For 11 crystals that contain bismuth, the aim was to find one with a volume per atom of 17.795 Å³, within 0.500 Å³. The volume per atom was obtained one candidate at a time, with r2SCAN in the unnamed plane-wave code.

The candidates are listed below together with their mean atomic mass, known from before.

```
candidate           mean atomic mass (u)
SrTiBi2O6 (P4/mmm)                  64.9
Ca4Bi2O (I4/mmm)                    84.9
Bi2O3 (Fdd2)                        93.2
KTi2BiO6 (P4/mmm)                   44.0
Bi2SeO6 (Ccce)                      65.9
CaHgBiF (P4/nmm)                   117.2
CaBiAsO6 (P312)                     46.7
Sr2MgBiO6 (Fm-3m)                   50.5
HfZnBi (P4/mmm)                    151.0
Ni3Sn3Bi (Cm)                      105.9
In2CuBiSe2 (I-4m2)                 110.0
```

In the search, use was made of earlier results for crystals that contain bismuth, which show that a larger volume per atom is mostly found together with a higher mean atomic mass. A value of 28.852 Å³ was obtained for In2CuBiSe2, the first candidate. To bring the result down, KTi2BiO6 was taken next, as its mean atomic mass of 44.0 u is lower. It gave 11.824 Å³. From a straight line through the last two results, a mean atomic mass of about 67.1 u would be needed. Bi2SeO6, with 65.9 u, is the closest of those left and gave 13.915 Å³. A straight line through the last two results puts the target at a mean atomic mass of about 106.5 u. Of the candidates left, Ni3Sn3Bi comes nearest (105.9 u), and it gave 18.539 Å³. By a linear estimate through the last two results, the target lies at a mean atomic mass of about 99.5 u. Among the remaining candidates, Bi2O3 is closest, at 93.2 u, and gave 17.786 Å³. The search ended with Bi2O3: its value of 17.786 Å³ meets the target, after five runs.